# Finding the biaxial strain in the (11-20) plane that gives Zn2TeSe (P3m1) a chosen maximum zone-centre phonon frequency without LO shift

The biaxial strain in the (11-20) plane is adjusted until the maximum zone-centre phonon frequency without LO shift of Zn2TeSe (P3m1) lies within 0.4 cm⁻¹ of 217.1 cm⁻¹. Each run uses PBEsol as implemented in GPAW 26.7.0. The available runs cover the settings -1.5, -1, -0.5 and 0 %. No other setting can be run.

The first run, at -1 %, gives 219.9 cm⁻¹.

The result lies above the target. To find the direction, a second run follows at -1.5 %, giving 222.7 cm⁻¹.

Following a straight line through the two latest results, the target should lie near -0.50 %. The run is made at -0.5 % and yields 217.0 cm⁻¹.

The target was 217.1 cm⁻¹, and this result lies within the tolerance. The search therefore ends.